Biaxial strain in its plane and the ionisation energy of VSe2 (single layer)

At which biaxial strain in its plane does the ionisation energy of VSe2 (single layer) come to 5.575 eV, within 0.002 eV? The question is addressed by calculations with PBE, carried out in ABINIT 10.8.3. Calculations are available only at -1, 0, +1 and +2 %, so the question can be answered only for these settings.

A first calculation is made at 0 % and gives 5.541 eV. With the result below the target and no direction yet known, a second run at +2 % is needed. It gives 5.579 eV.

With the target enclosed by the values at 0 % and +2 %, a run at the intermediate setting +1 % follows. The result is 5.574 eV. In total three runs were needed, as this result falls within the tolerance. By interpolation between the runs, the value of exactly 5.575 eV corresponds to about +1.20 %.